**Setting the maximum zone-centre phonon frequency without LO shift of LiGa (Fd-3m) by varying the biaxial strain in the (001) plane**

We determine the biaxial strain in the (001) plane at which LiGa (Fd-3m) has a maximum zone-centre phonon frequency without LO shift of 368.22 cm⁻¹. The tolerance is 0.90 cm⁻¹. Calculations use PBEsol as implemented in GPAW. Calculations are available only at -3, -2, -1 and 0 %.

We start at 0 %. This gives 363.28 cm⁻¹. A value that is too low results from the first, extreme setting. Only the settings on one side stay in play. -1 % follows and gives 368.48 cm⁻¹. The target, 368.22 cm⁻¹, is thus met within the tolerance. In total the search took two runs.